At which biaxial strain in the (001) plane does MnCdGeO4 (Imma) reach a mean nearest-neighbour distance of 1.974 Å, within 0.001 Å? We answer this with PBEsol calculations in Quantum ESPRESSO 7.5. We can run at -1.2, 0, +1.2 and +2.4 % only.

We start at 0 % and obtain 1.978 Å. The value so far is too high. Since stretching a crystal usually moves its atoms apart, the next run uses -1.2 %, which gives 1.974 Å. Since this falls within the tolerance, no further run is needed.